To find which of 9 silicon vacancies in crystals that contain carbon reaches a defect formation energy of 2.44 eV within 0.20 eV, we ran PBEsol calculations in VASP 6.6.1, one candidate at a time. The maximum shift of a host atom of each candidate was already known from earlier calculations and is listed below.

```
candidate,crystal structure,defect,max. shift of a host atom (Å)
Hf2Si3C5,P3m1,"Si vacancy (site 3 of 3), cell of 29 atoms",0.410
Si15C,Amm2,"Si vacancy (site 8 of 11), cell of 31 atoms",0.524
MoSi4C5,P3m1,"Si vacancy (site 4 of 4), cell of 39 atoms",0.240
Si2Ge3C,Cm,"Si vacancy (next to 2 C), cell of 35 atoms",0.508
Si7C,Cm,"Si vacancy (site 3 of 7), cell of 31 atoms",0.719
NbSiC2,R3m,"Si vacancy, cell of 27 atoms",0.401
Si5CN8,I-4,"Si vacancy (site 2 of 2), cell of 55 atoms",0.086
SiPb3C2,–,"Si vacancy, sheet, cell of 23 atoms",2.053
Si3Sn2C,P3m1,"Si vacancy (next to 4 Si), cell of 23 atoms",2.000
```

Earlier results for silicon vacancies in crystals that contain carbon showed that those with a larger maximum shift of a host atom mostly have a lower defect formation energy. This guided the choice of candidates. First calculated was the Si vacancy in Si15C, with a defect formation energy of 3.00 eV. The value was above the target. We moved to a larger maximum shift of a host atom and took the Si vacancy in Si7C (0.719 Å), which gave 2.58 eV. The result was within the tolerance, and the search ended with this crystal.